Here's a search through 11 crystals of four elements for an elastic constant C11 of 255.45 GPa (tolerance 9.00 GPa). Each elastic constant C11 is a MACE-MPA-0+D3(BJ) calculation in MACE 0.3.16, done one candidate at a time. The table below lists the formation energy of each candidate, as known from earlier calculations.

<table>
<tr><th>candidate</th><th>formation energy (eV/atom)</th></tr>
<tr><td>BaSr2Ti3O9 (P-3m1)</td><td>-3.3609</td></tr>
<tr><td>ScGaIn2O6 (R3)</td><td>-2.3251</td></tr>
<tr><td>TiSnSe2S2 (P3m1)</td><td>-0.8250</td></tr>
<tr><td>Lu2ScGaO6 (P-6m2)</td><td>-3.4198</td></tr>
<tr><td>Sr2ZrHfO6 (P4/m)</td><td>-3.5553</td></tr>
<tr><td>LaNbSi2O8 (I-4m2)</td><td>-2.9742</td></tr>
<tr><td>Zn4Si3GeAs8 (P-4)</td><td>-0.1503</td></tr>
<tr><td>Ba2BiSbO6 (Fm-3m)</td><td>-2.2933</td></tr>
<tr><td>GaIn3Bi2As2 (P-4m2)</td><td>-0.0344</td></tr>
<tr><td>Ga2In2TeSe3 (P3m1)</td><td>-0.4567</td></tr>
<tr><td>BaZr2PbO6 (Fm-3m)</td><td>-3.0338</td></tr>
</table>

The earlier results for crystals of four elements point to a trend: a higher formation energy mostly goes along with a lower elastic constant C11. That's what guides the choice here.

1. The first candidate is GaIn3Bi2As2, and its elastic constant C11 comes out at 72.57 GPa.
2. That's too low, so next is a crystal with a lower formation energy: ScGaIn2O6, at -2.3251 eV/atom. It gives 285.06 GPa.
3. Going by a straight line through the last two results, the target sits at roughly -2.0059 eV/atom in formation energy. Next is Ba2BiSbO6 (-2.2933 eV/atom), the closest match left, at 252.33 GPa.

It's within the tolerance, so this is the one. Total: three runs.